Among 9 crystals of space group Cmmm, the aim was a Fermi velocity of 3.415 ×10⁵ m/s to within 0.070 ×10⁵ m/s. Each candidate was calculated in turn with r2SCAN+rVV10 in VASP. Structural relaxation had been done separately, with PBE.

The mean atomic mass was already known for each candidate and is listed below.

| candidate | mean atomic mass (u) |
|---|---|
| WMo | 139.9 |
| V3Ga | 55.6 |
| HfTiSi2 | 70.6 |
| ZrTiSi2 | 48.8 |
| ZrTiGe2 | 71.1 |
| TiTaSi2 | 71.2 |
| TiVSi2 | 38.7 |
| TiNbGe2 | 71.5 |
| HfTiGe2 | 92.9 |

For crystals of space group Cmmm, a higher mean atomic mass had mostly come with a higher Fermi velocity in earlier results, so the search followed that trend. For the first candidate, WMo, the Fermi velocity came out as 8.118 ×10⁵ m/s. The result was above the target, so V3Ga came next, at a lower mean atomic mass of 55.6 u. It gave 2.988 ×10⁵ m/s. Following a straight line through the last two points to a mean atomic mass of about 62.6 u, we chose HfTiSi2 (70.6 u). The result was 4.240 ×10⁵ m/s. The search ended without a match. Going by the results so far and the rule that guided the search, the wanted crystal should have had a mean atomic mass between 55.6 u and 70.6 u, but none of the untried candidates fell in that range. The closest result was that of V3Ga, at 2.988 ×10⁵ m/s.